The goal is a crystal with a band gap of 4.660 eV, within 0.200 eV. The candidates are 9 crystals that contain oxygen. We compute them one after another with revPBE+D3(BJ) in Quantum ESPRESSO. All structures had been relaxed with PBE before these calculations. The table below lists the known mean atomic mass of each candidate.

```
candidate            mean atomic mass (u)
SiO2 (C2/c)                         20.03
SnO2 (C2/c)                         50.24
GaPO4 (P3_121)                      27.45
In2CO (P3m1)                        64.41
MgSb2O6 (P4_2/mnm)                  40.42
CuBiSeO (P4/nmm)                    91.87
AlInCdO4 (R3m)                      45.46
SrCaLi8B4O12 (P2/m)                 16.09
AlGaO3 (C2/m)                       28.94
```

Among crystals that contain oxygen, those with a higher mean atomic mass mostly have a smaller band gap, according to earlier results. The search uses this trend.

Our first candidate, SiO2, yields 5.845 eV.

Since the value is above the target, we try AlGaO3, with a higher mean atomic mass of 28.94 u. This gives 3.094 eV.

We draw a straight line through the last two results. It places the target near a mean atomic mass of 23.87 u. The nearest remaining candidate, GaPO4 at 27.45 u, gives 4.624 eV.

With this result inside the tolerance, the search identifies this crystal and stops.